At what biaxial strain in the (001) plane does the maximum zone-centre phonon frequency without LO shift of FeNi3 (Cu3Au type) reach 283.21 cm⁻¹, to within 0.70 cm⁻¹? We answer this with calculations using PBEsol in the unnamed plane-wave code. Calculations are possible at -1.2, 0, +1.2 and +2.4 %, but not at any setting in between.

A first run at 0 % yields 287.93 cm⁻¹.

That value is too high, but a single run does not show in which direction to move. A second run at +2.4 % gives 283.19 cm⁻¹.

This is within the tolerance, so the search stops here.

If we interpolate between the runs, exactly 283.21 cm⁻¹ corresponds to about +2.39 %.